It is asked which of 8 films that contain aluminium has an electron affinity of 3.86 eV, within 0.08 eV. The electron affinity is calculated with r2SCAN+D4 in VASP 6.6.1 for one candidate at a time. Relaxation of the crystal structures had been carried out with PBEsol before the present calculations were made.

Earlier calculations provide the band gap for every candidate. These values are collected in the following table.

| candidate | crystal structure | film | band gap (eV) |
|---|---|---|---|
| Al2AsP(11-20) | R3m | 7.9 Å | 1.554 |
| AlGa4Sb5(11-20) | R3m | 8.7 Å | 0.790 |
| Al2O3(0001) | R-3c | 4.3 Å | 4.074 |
| LiAlO2(11-20) | R-3m | 8.4 Å | 4.162 |
| Al4C3(11-20) | R-3m | 8.3 Å | 1.219 |
| InAlSb2(11-20) | P3m1 | 8.9 Å | 1.250 |
| Al2GaInN4(010) | Cm | 8.1 Å | 1.843 |
| Al3InN4(11-20) | P3m1 | 8.0 Å | 1.776 |

Among films that contain aluminium, earlier results indicate that the electron affinity is mostly smaller where the band gap is larger. The candidates are selected with this in mind.

As the first candidate, Al2AsP(11-20) is taken. Its electron affinity comes out as 4.29 eV. To lower the result, a crystal with a larger band gap is required, and Al2GaInN4(010), with 1.843 eV, is selected. It gives 3.82 eV. The target of 3.86 eV is met within the tolerance, and the search among the crystals ends here.